We seek the biaxial strain in the (100) plane at which Ta2O5 (Pmmn) has a strain normal to the plane of 1.20 %, to within 0.10 %. The answer comes from r2SCAN+rVV10 calculations run in the unnamed code. Runs can be carried out at -1.6, -0.8, +0.8 and +1.6 %, and at no other setting.

Starting at +1.6 %, the calculation returns -1.23 %. The value so far is too low. It is known that a crystal that is stretched in a plane usually gets thinner across it. The next run therefore uses +0.8 %, which gives -0.63 %.

Drawing a straight line through the two latest points places the target near -1.64 %. The run is made at -1.6 %, the nearest available setting, and gives 1.22 %. This meets the target of 1.20 % within the tolerance. Three runs were needed in total.